## Screening of crystals that contain oxygen for a set density of states at the Fermi level

This search looks among 14 crystals that contain oxygen for a density of states at the Fermi level of 0.279 states/eV per atom, within 0.030 states/eV per atom, calculating one candidate at a time with PBE in VASP 6.6.1.

The table below lists the volume per atom of each candidate, taken from earlier calculations.

<table>
<tr><th>candidate</th><th>structure</th><th>volume per atom (Å³)</th></tr>
<tr><td>SrRuO3</td><td>cubic perovskite</td><td>12.484</td></tr>
<tr><td>TaVO4</td><td>Cmmm</td><td>11.287</td></tr>
<tr><td>TiNbPb2O6</td><td>P4/mmm</td><td>13.087</td></tr>
<tr><td>Sc2TiAlO6</td><td>P4/mmm</td><td>10.604</td></tr>
<tr><td>FeO</td><td>P4_2/mmc</td><td>10.240</td></tr>
<tr><td>BaSnSeO2</td><td>P4/mmm</td><td>20.155</td></tr>
<tr><td>TiFe2BiO6</td><td>R3</td><td>11.799</td></tr>
<tr><td>NaGaInCuO4</td><td>P3m1</td><td>13.611</td></tr>
<tr><td>Hf3O</td><td>R-3c</td><td>17.274</td></tr>
<tr><td>BaCaMn2O6</td><td>P4/mmm</td><td>11.551</td></tr>
<tr><td>BiVO4</td><td>P-4m2</td><td>12.371</td></tr>
<tr><td>LaCuO2</td><td>P3m1</td><td>17.004</td></tr>
<tr><td>Ba2ZrMnO6</td><td>P4/mmm</td><td>13.700</td></tr>
<tr><td>ZnCuSn2O6</td><td>R3</td><td>11.855</td></tr>
</table>

The choice is guided by earlier results for crystals that contain oxygen: those with a larger volume per atom mostly have a lower density of states at the Fermi level.

The search begins with LaCuO2, which gives 0.163 states/eV per atom. Too low. Next comes NaGaInCuO4, whose volume per atom is smaller at 13.611 Å³, and it gives 0.154 states/eV per atom. Against the rule of thumb, NaGaInCuO4 lies further from the target, which shows that volume per atom alone does not decide. The search continues. SrRuO3 follows, as its volume per atom of 12.484 Å³ is smaller and the last result was too low. The result is 0.392 states/eV per atom. Drawing a straight line through the last two results points to a volume per atom of about 13.019 Å³. TiNbPb2O6, with 13.087 Å³, is nearest among those left and gives 0.255 states/eV per atom. This matches the target of 0.279 states/eV per atom within the tolerance, and after four runs the crystal sought has been found.